### On the biaxial strain in the (001) plane at which NiPt3Si4 (Pm) attains a set in-plane stress

The biaxial strain in the (001) plane is to be found at which NiPt3Si4 (Pm) has an in-plane stress of 3.159 GPa, within 0.600 GPa. Calculations are done with PBEsol in VASP. No settings other than -2, -1, +1 and +2 % are available for runs.

At −2 %, the first result is −6.184 GPa. The value so far is too low. Since more stretching needs more tensile stress, −1 % was run next. It gave −3.000 GPa. A linear estimate from the last two runs puts the target near +0.9 %. The closest setting available is +1 %, which gives 2.804 GPa. This is close enough to the target. The search was completed in three runs.